This entry identifies which of 10 crystals of space group P-3m1 has a volume per atom of 12.37 Å³, within 0.60 Å³. It calculates the volume per atom for one candidate at a time with SevenNet-l3i5+D3(BJ) in SevenNet. Each candidate comes with a known mean atomic mass, given below.

| candidate | mean atomic mass (u) |
|---|---|
| CeCuGeH | 69 |
| CeCuSiH | 58 |
| CeCuSnH | 81 |
| LuScF6 | 42 |
| ScInF6 | 34 |
| Rb2PtGe2 | 102 |
| CdF2 | 50 |
| Ca2Al2Se5 | 59 |
| YScAl2O6 | 28 |
| BaCd2As2 | 102 |

For crystals of space group P-3m1, earlier results link a higher mean atomic mass to a larger volume per atom in most cases. The choice of the next candidate follows this trend.

The search starts with BaCd2As2, whose volume per atom comes out at 27.23 Å³. That is too high, so the next candidate has a lower mean atomic mass: Ca2Al2Se5, with a mean atomic mass of 59 u. It gives 25.49 Å³. Too high. A candidate with a lower mean atomic mass follows, namely YScAl2O6 at 28 u, and yields 11.11 Å³. A straight line through the last two results reaches the target at a mean atomic mass near 31 u. Nearest among those left is ScInF6 (34 u), with a result of 12.74 Å³. This matches the target of 12.37 Å³, and the search ends after four runs.